Determination of the biaxial strain in the (001) plane at which SrF2 (fluorite) reaches a specified density

The question addressed here is what biaxial strain in the (001) plane gives SrF2 (fluorite) a density of 4.38 g/cm³, within 0.01 g/cm³. It is answered by a sequence of PBEsol calculations in VASP 6.6.1. Calculations are available only at the following settings: -2.25, -1.5, -0.75 and 0 %.

A first calculation at 0 % returns 4.35 g/cm³. So far the result is too low. It is known that stretching a crystal usually lowers its density. The search therefore moves to −0.75 %, which yields 4.39 g/cm³. The deviation from the target is within the tolerance, and the search stops here. An interpolation between the calculated points places the exact value of 4.38 g/cm³ at roughly −0.563 %.